Target: a minimum direct gap of 1.59 eV (tolerance 0.01 eV) for GaInSe2 (single layer), adjusted through the strain along a shortest lattice vector under uniaxial stress. Method: LDA, SIESTA. Structural relaxation was carried out beforehand with PBEsol. The computed settings are restricted to 0, +0.8, +1.6 and +3.2 %.

Starting at 0 %, the calculation gives 1.83 eV.

A value that is too high at the very end of the range leaves only the settings on one side to be tried, and the search accordingly moved to +0.8 %, where the result was 1.77 eV.

A linear estimate based on the last two runs gives about +3.20 %. Of the available settings, +3.2 % is closest. It yields 1.59 eV.

This is within the tolerance, and the search ends after three runs.